## Screening crystals of space group P4/mmm for a target Young's modulus

Calculations with SevenNet-l3i5 in SevenNet, one candidate at a time, are used to find which of 13 crystals of space group P4/mmm has a Young's modulus of 59 GPa, allowing 9 GPa. For every candidate, the mean nearest-neighbour distance is known from previous calculations, as the following table shows.

<table>
<tr><th>candidate</th><th>mean nearest-neighbour distance (Å)</th></tr>
<tr><td>Ti2MnIr</td><td>2.645</td></tr>
<tr><td>Ba3MgP2O</td><td>2.578</td></tr>
<tr><td>CsPbBrCl2</td><td>3.135</td></tr>
<tr><td>Fe3Pt2</td><td>2.607</td></tr>
<tr><td>Sc2TaNbRu4</td><td>2.758</td></tr>
<tr><td>Sr5AlHg4</td><td>3.466</td></tr>
<tr><td>BaZrAl2O6</td><td>2.018</td></tr>
<tr><td>GaAlSb2</td><td>2.873</td></tr>
<tr><td>Al2CoAg</td><td>2.563</td></tr>
<tr><td>HfNbCN</td><td>2.256</td></tr>
<tr><td>FePd6Pt</td><td>2.728</td></tr>
<tr><td>Na2TaNbO6</td><td>2.161</td></tr>
<tr><td>Fe2CoPt</td><td>2.601</td></tr>
</table>

For crystals of space group P4/mmm, previous calculations show that those with a larger mean nearest-neighbour distance usually have a lower Young's modulus, and the search makes use of this trend. For Fe3Pt2, the first crystal tried, the result is 97 GPa. That is too high, so the next candidate should have a larger mean nearest-neighbour distance: Sc2TaNbRu4, with 2.758 Å. It gives 142 GPa. The result for Sc2TaNbRu4 does not follow the rule of thumb and ends up further from the target. Clearly the mean nearest-neighbour distance is not everything, and the search proceeds. Since the value is above the target, the search moves to a crystal with a larger mean nearest-neighbour distance, namely CsPbBrCl2 (3.135 Å), which gives 22 GPa. Following a straight line through the last two points leads to a mean nearest-neighbour distance of about 3.019 Å. The best match left is GaAlSb2, with 2.873 Å, and the calculation returns 56 GPa. The result sits close enough to the target to settle the matter, and the search ends with this crystal after four runs.